**Finding the biaxial strain in the (001) plane that gives Ga2SbAs (P-4m2) its wanted density**

The task: find the biaxial strain in the (001) plane that gives Ga2SbAs (P-4m2) a density of 5.10 g/cm³, within 0.01 g/cm³. We use PBE in SIESTA. The available runs use -0.5, 0, +0.5 and +1 %, and nothing lies in between.

The search begins at +0.5 %, which gives 5.07 g/cm³. At this point the value is too low. The next run uses -0.5 %, because stretching a crystal usually lowers its density, and it gives 5.13 g/cm³. A linear estimate from the last two runs puts the target near 0.00 %. We run the nearest available setting, 0 %, and obtain 5.10 g/cm³. This lies within the tolerance, so the search stops after three runs.